### Matching a desired band gap within a set of crystals that contain indium

Our question is which of 17 crystals that contain indium has a band gap equal to 1.08 eV, within a tolerance of 0.07 eV. We answer it by calculating one candidate at a time, with PBE in VASP. These calculations start from crystal structures that had been relaxed with PBEsol. The following table lists the known mean atomic mass of each crystal.

```
candidate     structure  mean atomic mass (u)
Sc2GaIn2N5          R3m                    46
Al3GaIn4As8       I-4m2                    76
GaInSb2           F-43m                   107
Ga2In2Te3Se        Fmm2                   104
GaInO3              R-3                    47
In2S3              R-3c                    65
In6PN5             P31m                    66
AlInP2              R3m                    51
Ca2In2O5         I4/mmm                    43
Sc2Zn2GaInO8         Cm                    38
GaInP2           Pmn2_1                    62
Al2GaInN4           I-4                    37
Sc4In2SbAs       P4/mmm                    76
Al2GaInP4           R3m                    45
InFeO3              R32                    44
In3Sn                Cm                   116
VInC2               R3m                    47
```

Among crystals that contain indium, a higher mean atomic mass has mostly gone together with a smaller band gap in earlier results. This helps us decide which candidate to try next.

Our starting candidate is GaInO3, whose band gap is found to be 1.78 eV.

Because this is too high, the next run is for In6PN5, a crystal with a higher mean atomic mass (66 u). It yields 0.00 eV.

A linear estimate from the last two results suggests a mean atomic mass of roughly 54 u. Among those left, AlInP2 is the nearest, at 51 u. Its result is 1.38 eV.

The result lies above the target. We therefore turn to GaInP2, which has a higher mean atomic mass of 62 u, and obtain 1.06 eV.

This crystal therefore meets the target of 1.08 eV, and the search is complete. It took four runs.